To find which of 17 crystals that contain oxygen has a maximum lasting d-shell moment of 2.312 μB, within 0.100 μB, we run PBEsol+DMFT calculations in w2dynamics on one candidate at a time. Before these calculations, the structures had been relaxed with a different method, HSE06. The calculations assume a paramagnet at 600 K. We start from the maximum instantaneous d-shell moment values of the candidates, which come from earlier calculations:

| candidate | structure | max. instantaneous moment of a d shell (μB) |
|---|---|---|
| SrCrO2 | P4/mmm | 3.89 |
| MgZrTiO5 | Cmc2_1 | 1.17 |
| SrNiO2 | Cmcm | 1.87 |
| Y2NiO4 | I4/mmm | 1.86 |
| Ba2RuBiO6 | Fm-3m | 2.77 |
| SrMnWO6 | P312 | 3.14 |
| AlCuO2 | R-3m | 0.36 |
| ZrNiO3 | R-3 | 1.92 |
| NiWO4 | P2/c | 1.90 |
| TiZnO3 | R3c | 1.17 |
| Ca2RuBiO6 | Fm-3m | 2.80 |
| NbAlO4 | C2/m | 1.37 |
| Zr3TiO8 | I-42m | 1.19 |
| ZrCoO3 | R-3 | 2.90 |
| LiVO3 | R-3 | 1.46 |
| Sr2ScRuO6 | C2/m | 2.65 |
| Ba2TlRuO6 | Fm-3m | 2.71 |

Earlier results for crystals that contain oxygen show that those with a larger maximum instantaneous d-shell moment mostly have a larger maximum lasting d-shell moment. We use this to guide the choice.

The first candidate is TiZnO3, with a maximum lasting d-shell moment of 0.032 μB. This lies below the target. A crystal with a larger maximum instantaneous d-shell moment comes next, namely Ca2RuBiO6 (2.80 μB), and the result is 2.501 μB. The last two results give a linear estimate of about 2.68 μB for the maximum instantaneous d-shell moment. Of the remaining crystals, Ba2TlRuO6, at 2.71 μB, is nearest, and it gives 2.393 μB. That is close enough to the target of 2.312 μB, so this crystal is the answer.